Sb3S3O2 (I4/mmm): adjusting biaxial strain in the (001) plane to reach a given density

I ask at which biaxial strain in the (001) plane the density of Sb3S3O2 (I4/mmm) reaches 5.589 g/cm³, within 0.010 g/cm³, and answer it with SevenNet-0+D3(BJ) calculations in SevenNet 0.13.0. Calculations can be done at -4.5, -3, -1.5 and 0 % and at no other settings.

I start at 0 % and obtain 5.429 g/cm³. With the value too low at this point, I use the fact that stretching a crystal usually lowers its density. Accordingly I run -3 % next, which gives 5.590 g/cm³. This meets the target of 5.589 g/cm³ within the tolerance, so no further run is needed.